### Search among crystals that contain oxygen for a crystal with the wanted shear modulus

Which of 9 crystals that contain oxygen has a shear modulus of 85.99 GPa, within 2.00 GPa? We calculate the shear modulus for one candidate at a time with BEEF-vdW in VASP 6.6.1. Earlier calculations give the volume per atom of each candidate, as listed below.

| candidate | volume per atom (Å³) |
|---|---|
| BiO2 (C2/c) | 15.18 |
| NbAlPb2O6 (Fm-3m) | 12.48 |
| Y3GaO (Pm-3m) | 20.97 |
| SiO2 (I-42d) | 15.10 |
| SnO2 (I-42d) | 22.67 |
| Ca3SiO (Pm-3m) | 21.23 |
| LuGaO3 (cubic perovskite) | 11.26 |
| Ca6SiGeO2 (Fm-3m) | 21.41 |
| CaBiAsO6 (P312) | 13.83 |

The search draws on earlier results for crystals that contain oxygen, which show that a larger volume per atom mostly comes with a lower shear modulus.

The first candidate is Ca6SiGeO2, with a shear modulus of 48.90 GPa. The result lies below the target. We move to a smaller volume per atom and take BiO2 (15.18 Å³), which yields 29.97 GPa. Contrary to the rule of thumb, BiO2 lands further from the target, which shows that the volume per atom is not the only factor. We continue. To bring the result up toward the target, we choose a smaller volume per atom: LuGaO3 with 11.26 Å³, giving 98.13 GPa. The last two results suggest, by a linear estimate, a volume per atom of about 11.96 Å³, so the next candidate is NbAlPb2O6 (12.48 Å³). Its result is 86.89 GPa. This crystal is the one the search looks for, so the search ends here.